Search for a target ionisation energy among films that contain caesium

Which of 10 films that contain caesium has an ionisation energy of 3.647 eV, within 0.200 eV? Candidates are calculated one at a time with PBE0@PBE in GPAW. The crystal structures had been relaxed with r2SCAN before these calculations. From earlier calculations, the band gap of each candidate is known. The values are given in the following table.

```json
[
  {"candidate": "Cs2SnBr6(111)", "crystal structure": "Fm-3m", "film": "18.7 Å", "band gap (eV)": 3.364},
  {"candidate": "CsCaBr3(10-10)", "crystal structure": "P6_3/mmc", "film": "6.7 Å", "band gap (eV)": 6.628},
  {"candidate": "Cs2TeI6(111)", "crystal structure": "Fm-3m", "film": "20.1 Å", "band gap (eV)": 2.702},
  {"candidate": "Cs3AlF6(110)", "crystal structure": "Fm-3m", "film": "6.5 Å", "band gap (eV)": 7.497},
  {"candidate": "CsClO4(001)", "crystal structure": "F-43m", "film": "4.0 Å", "band gap (eV)": 7.841},
  {"candidate": "CsCSN(100)", "crystal structure": "Pnma", "film": "7.9 Å", "band gap (eV)": 5.761},
  {"candidate": "Cs2PtF6(110)", "crystal structure": "Fm-3m", "film": "6.3 Å", "band gap (eV)": 5.709},
  {"candidate": "Cs2PtC2(11-20)", "crystal structure": "P-3m1", "film": "8.6 Å", "band gap (eV)": 2.072},
  {"candidate": "Cs2TeCl6(111)", "crystal structure": "Fm-3m", "film": "6.0 Å", "band gap (eV)": 4.307},
  {"candidate": "CsCdBr3(10-10)", "crystal structure": "P6_3/mmc", "film": "13.2 Å", "band gap (eV)": 4.946}
]
```

Among films that contain caesium, a larger band gap has mostly gone together with a higher ionisation energy in earlier results, and the choice was made accordingly. The search begins with CsClO4(001), which gives 8.566 eV. The value exceeds the target. Next is Cs2PtC2(11-20), whose band gap is smaller, at 2.072 eV. The result is 3.211 eV. A straight line through the last two results puts the target at a band gap of about 2.542 eV. Of the crystals left, Cs2TeI6(111) comes nearest, at 2.702 eV, and gives 6.519 eV. Based on the results and the rule used to guide the search, the crystal sought should have a band gap between 2.072 eV and 2.702 eV. None of the remaining candidates falls within these limits, so the search was stopped. The nearest value came from Cs2PtC2(11-20) (3.211 eV).